At which number of layers does the ionisation energy of HfS2 (CdI2 type) reach 6.854 eV? We allow a tolerance of 0.004 eV and find the answer with HSE06@PBE calculations in GPAW 26.7.0. These calculations did not relax the structures themselves. The structures had already been relaxed with PBE+D3(BJ). Before we look for an answer, keep in mind that calculations can only be run at a fixed set of settings, namely 1, 2, 3 and 5 layers.

To start, we run the calculation at 5 layers. It gives 6.758 eV. With 3 layers, the next run gives 6.856 eV. We chose this setting because the first run, made at one end of the range, gave a value that was too low, which leaves only the settings on one side. This is close enough to the target of 6.854 eV, so the search ends after two runs.